We look for the strain along [010] under uniaxial stress that brings the uniaxial stress of ZnSn5O6 (Pmm2) to 0.553 GPa within 0.050 GPa, using PET-OMat-S+D3(BJ) in UPET. Runs are possible at -2, -1, +1 and +2 %, and at no other setting.

We begin with -1 %. The result is -0.211 GPa. We know that more stretching needs more tensile stress. With the current value too low, this points to +2 %, which yields 0.523 GPa. That is close enough to the target 0.553 GPa, and the search ends. It takes two runs in total.